Finding the biaxial strain in the (001) plane that gives CaO (rock salt) a target isotopically pure lattice thermal conductivity at 300 K

We search for the biaxial strain in the (001) plane that sets the isotopically pure lattice thermal conductivity at 300 K of CaO (rock salt) to 16.60 W/(m K) within 0.70 W/(m K). Each run uses PBEsol in VASP 6.6.1. Calculations are available only at 0, +1.2, +2.4 and +3.6 %.

Our first run uses +1.2 % and returns 21.23 W/(m K). This value is too high. One run does not show the direction, so we try 0 %. It gives 27.53 W/(m K). The last two runs define a straight line. This line meets the target at about +2.1 %. We use +2.4 %, the nearest available setting, and obtain 16.26 W/(m K). The search is complete after three runs, as this result lies within the tolerance.